Which of 8 crystals with the half-Heusler structure has an elastic constant C44 of 18.8 GPa, within 3.0 GPa? The elastic constant C44 is calculated for one candidate at a time with HSE06 in the unnamed plane-wave code.

The table below lists the mean nearest-neighbour distance for each candidate. These values come from earlier calculations.

| candidate | mean nearest-neighbour distance (Å) |
|---|---|
| InNiSn | 2.67 |
| TiNiGe | 2.43 |
| InAuSn | 2.88 |
| TiPtGe | 2.57 |
| PtRhSi | 2.42 |
| InCuSn | 2.77 |
| ZrNiGe | 2.53 |
| CoPtSi | 2.36 |

For crystals with the half-Heusler structure, earlier results give a useful rule: when the mean nearest-neighbour distance is larger, the elastic constant C44 is mostly lower. The choice below follows this rule.

The first candidate is InNiSn. Its elastic constant C44 comes out as 41.5 GPa. The result is above the target. The next choice is a crystal with a larger mean nearest-neighbour distance: InCuSn, at 2.77 Å. It gives 23.4 GPa. This is too high, so the next candidate should have a larger mean nearest-neighbour distance. We take InAuSn, whose mean nearest-neighbour distance is 2.88 Å. It gives 18.1 GPa. The result lies within the tolerance around the target, which makes this crystal the answer to the search.